We want the biaxial strain in the (110) plane that brings the volume per atom of BaMn2As2 (I4/mmm) to 20.970 Å³. A deviation of up to 0.050 Å³ is accepted. The runs use SevenNet-0, in SevenNet 0.13.0. Bear in mind that the runs are limited to 0, +1, +2 and +3 %.

We start at +3 %. The result is 21.956 Å³. The current value is too high. It is known that stretching a crystal usually gives it more volume. This points towards +2 %, which gives 21.619 Å³. A linear estimate from the last two points puts the target near +0.1 %. We run at 0 %, the closest setting on offer, and get 20.970 Å³. That lies within the tolerance. The search is complete after three runs.